The question addressed here is at which biaxial strain in the (001) plane the volume per atom of LaIrSi3 (I4mm) reaches 17.351 Å³, within 0.040 Å³. It is answered by PBEsol calculations in VASP. Within the present scheme, calculations are possible exclusively at -2, -1, 0, +1 and +2 %.

The search begins at 0 %, where the value is 17.785 Å³. The current value is too high. It is known that stretching a crystal usually gives it more volume. The search therefore moves to −1 %, which yields 17.566 Å³. Linear estimation from the last two results places the target near −2.0 %. The closest setting available is −2 %, where the value is 17.346 Å³. The target, 17.351 Å³, is thus reached within the tolerance after three runs.